## Finding the pressure that gives ZrTi2GeO8 (Cm) the wanted lattice parameter a

At which pressure does the lattice parameter a of ZrTi2GeO8 (Cm) reach 10.3975 Å, within 0.0100 Å? I answer this question with r2SCAN calculations in VASP 6.6.1. The settings at which I am able to carry out runs are 0, 2.5, 5 and 10 GPa.

My first run is at 0 GPa. The result is 10.6384 Å. My result is too high at this point. Since pressure usually shortens the lattice parameters, the next setting should be 5 GPa. It gives 10.5133 Å. If I draw a straight line through the last two results, it meets the target near 9.6 GPa. I run the closest available setting, 10 GPa, and obtain 10.3910 Å. With this I have reached 10.3975 Å within the tolerance, after three runs in all.